For V3Se4 (C2/m) we ask which biaxial strain in the (001) plane gives a mean nearest-neighbour distance of 2.470 Å within 0.001 Å. The answer comes from a series of PBEsol calculations carried out in GPAW 26.7.0. We can only run the calculation at the following settings: -1, 0, +1 and +2 %.

We start at −1 % and obtain 2.453 Å. The current value is too low, and since stretching a crystal usually moves its atoms apart, we choose +1 % for the next run. It yields 2.470 Å. At +1 % we get 2.470 Å, which meets the target of 2.470 Å. The search took two runs.